## Lattice parameter c of Mo3Se4 (R-3) as a function of share of Se replaced by Te

We determine, with r2SCAN calculations in the unnamed code, the share of Se replaced by Te that brings the lattice parameter c of Mo3Se4 (R-3) to 11.3556 Å within 0.0090 Å. Calculations are available only at 0, 3.12, 6.25 and 12.5 %.

The first run, at 0 %, gives 11.3762 Å.

Settings on only one side remain after the first run, at an extreme setting, returned a value that is too high. Running 3.12 % next gives 11.3299 Å.

No setting meets the target. The target lies between the results for the neighbouring settings 0 % and 3.12 %, but neither is within the tolerance. The closest is 0 %, with 11.3762 Å. Linear interpolation between the two results reaches 11.3556 Å at about 1.4 %.